**Finding a target longitudinal speed of sound among crystals that contain phosphorus**

Among 9 crystals that contain phosphorus, one with a longitudinal speed of sound of 6.474 km/s, within 0.080 km/s, was sought. Each candidate was calculated in turn with PBEsol in the unnamed code. Values of the volume per atom were available from earlier calculations for all candidates. They are collected in the table below.

```
candidate           volume per atom (Å³)
In6SbAs3P2 (P3m1)                 28.238
Al2Ga4AsP5 (Pmm2)                 20.623
AlGaSbP (P222_1)                  24.272
Al3SbAsP (Cm)                     23.878
GaB2SbP2 (P3m1)                   16.420
TaNbP2 (Pc)                       15.502
Ga2CuPSeS (C222_1)                19.915
In5As2P3 (I-4m2)                  26.477
AlPO4 (I-4)                       15.652
```

Earlier results for crystals that contain phosphorus showed that those with a larger volume per atom mostly had a lower longitudinal speed of sound. This guided the choice of candidates.

The search started from Al3SbAsP, which gave 5.760 km/s.

Since the value was too low, Al2Ga4AsP5 was calculated next, as its volume per atom of 20.623 Å³ was smaller. The result was 6.261 km/s.

A linear estimate from the last two results placed the target near a volume per atom of 19.239 Å³. The closest remaining candidate was Ga2CuPSeS, at 19.915 Å³, which gave 5.253 km/s.

Ga2CuPSeS did not follow the rule of thumb, and its result lay further from the target. The volume per atom was thus not all that counted, and the search went on. Being too low, this pointed to a crystal with a smaller volume per atom. The choice was TaNbP2, with 15.502 Å³, and it gave 6.426 km/s.

With this, the crystal matching 6.474 km/s had been found, after four runs.